Determination of the pressure that sets the change in volume per atom of SrTiO3 (cubic perovskite)

Question: at which pressure does the change in volume per atom of SrTiO3 (cubic perovskite) reach -2.2 %, within 0.3 %? Calculations with PET-MAD-S 1.6 in UPET are used to answer it. Runs are possible only at the following settings: 4, 8, 12 and 16 GPa.

A first calculation at 12 GPa gives -5.8 %.

Since the value is too low and its dependence on the setting is not yet known, a second run is made at 4 GPa. It gives -2.1 %.

This meets the target of -2.2 % within the tolerance, and the search is complete after two runs.